# Memo: which of the crystals that contain platinum meets the wanted mean nearest-neighbour distance

This memo covers a search through 11 crystals that contain platinum for a mean nearest-neighbour distance of 2.351 Å, with a tolerance of 0.010 Å. I run PBE calculations in GPAW 26.7.0 on one candidate at a time. The table below gives the known mean atomic mass of each candidate.

\begin{tabular}{lrr}
\hline
candidate & structure & mean atomic mass (u) \\
\hline
CuPt3 & Cu3Au type & 162.20 \\
Ni2PdPtSi4 & Pm & 66.40 \\
NiCu2Pt & P3m1 & 95.22 \\
MnFe2Ni8Pt & P4mm & 69.27 \\
Rb2PtC2 & P-3m1 & 78.01 \\
CoPt & C2/m & 127.01 \\
Cu3AgPt & Cm & 98.72 \\
NiCu2Pt & Cmmm & 95.22 \\
NiPtSi & half-Heusler & 93.95 \\
NiPtSiGe & Pmn2\_1 & 88.62 \\
CoNi2PtSi8 & P4mm & 49.67 \\
\hline
\end{tabular}

Earlier results for crystals that contain platinum show that those with a higher mean atomic mass mostly have a larger mean nearest-neighbour distance. I used this to guide the choice. First run: NiCu2Pt (Cmmm), giving 2.610 Å. That is too high, so the next candidate should have a lower mean atomic mass. I chose CoNi2PtSi8, whose mean atomic mass is 49.67 u. It gives 2.356 Å. The result meets the target value 2.351 Å, so this is the crystal I was looking for.